We want to find, among 12 crystals of the NiAs type, one with a lattice parameter a of 3.565 Å (within 0.040 Å). Each candidate is calculated in turn using PET-OMAD-S in UPET.

For each candidate, the known mean atomic mass is given in the following table.

```
candidate,mean atomic mass (u)
CdSe,95.69
HfSi,103.29
CrN,33.00
InAu,155.89
PdS,69.24
CdO,64.20
CuBi,136.26
CdTe,120.00
PdSn,112.56
YTe,108.25
ScSe,61.96
CdS,72.23
```

Earlier results show that, for crystals of the NiAs type, those with a higher mean atomic mass mostly have a larger lattice parameter a. The choice of candidates follows this. For the first calculation I took CdTe. The result is 4.270 Å. Since the result is too high, I moved to a crystal with a lower mean atomic mass, namely PdS (69.24 u), which gives 3.588 Å. With this result the crystal counts as a match for 3.565 Å, and no further candidates need to be checked.